## Biaxial strain in the (001) plane as a control on the band gap of YIn4N5 (I4/m)

The task is to find the biaxial strain in the (001) plane at which the band gap of YIn4N5 (I4/m) reaches 0.60 eV, within 0.02 eV, using LDA calculations in SIESTA. All calculations start from structures previously relaxed with r2SCAN. Runs are possible at -1.5, -0.75, 0, +0.75 and +1.5 % only, so the answer has to be one of these settings.

With the setting at +1.5 %, the first result is 0.35 eV. A value below the target came from the very first run, which used an extreme setting. Only the settings on the opposite side are left, and 0 % is tried next, giving 0.53 eV.

A straight line through the last two runs reaches the target at about -0.58 %. The nearest available setting is -0.75 %, which gives 0.61 eV. That result lies close enough to 0.60 eV, so no further run is needed.